The question is at which biaxial strain in the (0001) plane the density of SiGe2Sn (R3m) reaches 4.641 g/cm³, within 0.008 g/cm³. I answer it with SevenNet-l3i5 calculations in SevenNet. I can run the calculations only at the following settings: 0, +1, +2 and +3 %.

At 0 %, the first calculation yields 4.798 g/cm³. The result so far is too high. Since stretching a crystal usually lowers its density, I move to +2 %, which gives 4.695 g/cm³.

Drawing a straight line through the last two runs puts the target at roughly +3.0 %. I take +3 %, the nearest available, and get 4.646 g/cm³. That meets the target of 4.641 g/cm³ within the tolerance, and the search ends after three runs.